Tuning the mean nearest-neighbour distance of Se (P3_121) by biaxial strain in the (0001) plane

Goal: find the biaxial strain in the (0001) plane at which the mean nearest-neighbour distance of Se (P3_121) equals 2.4359 Å to within 0.0020 Å. Method: PBE+D3(BJ) calculations in VASP 6.6.1. Runs can be done at -3, -1.5, 0, +1.5 and +3 %, and at no other setting.

Starting at 0 %, the calculation gives 2.4448 Å. The result is too high, and one point does not give a direction. A second run at +3 % gives 2.4301 Å. A straight line through the last two runs reaches the target at about +1.8 %. The nearest available setting is +1.5 %, and it gives 2.4372 Å. This result is within the tolerance, and the search ends after three runs.